The aim is to find, among 12 films that contain lead, one with an electron affinity of 3.833 eV (tolerance 0.090 eV). Each candidate is calculated in turn with PBE0@PBE in GPAW 26.7.0. Prior to these runs, each structure was relaxed with PBE. The band gap of each candidate is known from earlier calculations and listed below.

```json
[
  {"candidate": "Sr3Hg2PbCl12(11-20)", "crystal structure": "–", "film": "8 Å, Hg at the surface", "band gap (eV)": 4.266},
  {"candidate": "SnPbSeS(11-20)", "crystal structure": "R3m", "film": "4.3 Å", "band gap (eV)": 2.631},
  {"candidate": "Pb2SeS(11-20)", "crystal structure": "R-3m", "film": "8.6 Å", "band gap (eV)": 2.528},
  {"candidate": "PbTe(110)", "crystal structure": "rock salt", "film": "11.6 Å", "band gap (eV)": 1.301},
  {"candidate": "PbSe(001)", "crystal structure": "rock salt", "film": "15.5 Å", "band gap (eV)": 1.764},
  {"candidate": "Pb5SeS4(010)", "crystal structure": "C2/m", "film": "4.3 Å", "band gap (eV)": 3.109},
  {"candidate": "CaPbO2(100)", "crystal structure": "Pmma", "film": "4.9 Å", "band gap (eV)": 3.778},
  {"candidate": "Sr3Ca2PbCl12(11-20)", "crystal structure": "–", "film": "8 Å, Ca at the surface", "band gap (eV)": 6.045},
  {"candidate": "Ca2PbF6(10-10)", "crystal structure": "P-3m1", "film": "7.0 Å", "band gap (eV)": 6.824},
  {"candidate": "SnPbTeSe(11-20)", "crystal structure": "R3m", "film": "4.5 Å", "band gap (eV)": 2.360},
  {"candidate": "Pb6Te2SeS3(110)", "crystal structure": "P2/m", "film": "7.6 Å", "band gap (eV)": 1.901},
  {"candidate": "Ge2PbTe3(11-20)", "crystal structure": "–", "film": "13 Å, Pb at the surface", "band gap (eV)": 1.471}
]
```

Following earlier results for films that contain lead, in which a larger band gap mostly came with a smaller electron affinity, the choice is made accordingly.

For SnPbTeSe(11-20), the first candidate, the result is 3.055 eV. Too low. Next is PbTe(110), with the smaller band gap of 1.301 eV, giving 3.875 eV. PbTe(110) meets the target with 3.875 eV, after two runs.